Here we go through 12 germanium-doped crystals, calculating the maximum gap near the Fermi level of one at a time with HSE06 in the unnamed code, until one reaches 2.679 eV within 0.100 eV. For each candidate the distance to the site's neighbours is already known from earlier calculations:

```
candidate   crystal structure                      defect  mean distance to neighbours (Å)
In3AgP2Te2              P-4m2  Ge-doped, cell of 32 atoms                            2.601
Ca3SnO                  Pm-3m  Ge-doped, cell of 40 atoms                            3.374
ZnSe                 wurtzite  Ge-doped, cell of 36 atoms                            2.687
CuSbS2                   Pnma  Ge-doped, cell of 32 atoms                            2.576
Cd2SnO4                  Pbam  Ge-doped, cell of 28 atoms                            1.945
SnPb3Se4               Pmn2_1  Ge-doped, cell of 32 atoms                            3.014
SnO2                     Pa-3  Ge-doped, cell of 48 atoms                            1.945
NbInO4                   P2/c  Ge-doped, cell of 24 atoms                            2.046
SiO2                   P3_221  Ge-doped, cell of 27 atoms                            2.386
ZnAg2SiS4                  Pc  Ge-doped, cell of 32 atoms                            2.224
ZrO2                   P2_1/c  Ge-doped, cell of 24 atoms                            2.354
ZnCu2SiS4              Pmn2_1  Ge-doped, cell of 32 atoms                            2.232
```

Earlier work on germanium-doped crystals shows that their maximum gaps near the Fermi level mostly fall as their distances to the site's neighbours grow, so the distance to the site's neighbours of a candidate is a fair guide to its maximum gap near the Fermi level.

The search begins with Ge-doped ZnCu2SiS4. Its calculated maximum gap near the Fermi level is 2.357 eV.

This is too low, so we go to a crystal with a smaller distance to the site's neighbours: Ge-doped ZnAg2SiS4, whose distance to the site's neighbours is 2.224 Å. It gives 2.754 eV.

The search ends here, since this crystal is the one sought.